Which of the single layers that contain tellurium has the wanted electron affinity

Which of these 11 single layers that contain tellurium comes to an electron affinity of 3.90 eV, within 0.05 eV? Each is calculated in turn with LDA using GPAW 26.7.0. The geometries come from an earlier relaxation with PBE. Earlier calculations give the band gap of each candidate:

\begin{tabular}{lr}
\hline
candidate & band gap (eV) \\
\hline
Sc2BiSbTe4Se2 & 0.6 \\
Bi2Sb2Te3SeS2 & 0.6 \\
Bi2Te2S & 0.8 \\
Bi2As4Te3Se6 & 0.6 \\
GaTe & 1.3 \\
Bi2Sb4Te3Se6 & 0.6 \\
Bi6Te6SeS2 & 0.8 \\
Bi5SbTe9 & 0.8 \\
CrMoGe2Te6 & 0.0 \\
Sc2Sb2Te3SeS2 & 0.7 \\
WMoTe2S2 & 1.2 \\
\hline
\end{tabular}

For single layers that contain tellurium, previous calculations show a trend: as the band gap rises, the electron affinity mostly falls. A larger band gap therefore suggests a smaller electron affinity.

1. We begin with Bi2Sb4Te3Se6. Its electron affinity comes out as 5.16 eV.
2. Too high. The next candidate should have a larger band gap, so we take GaTe (1.3 eV). Its result is 3.90 eV.

The search stops here, since this crystal meets the requirement. It took two runs.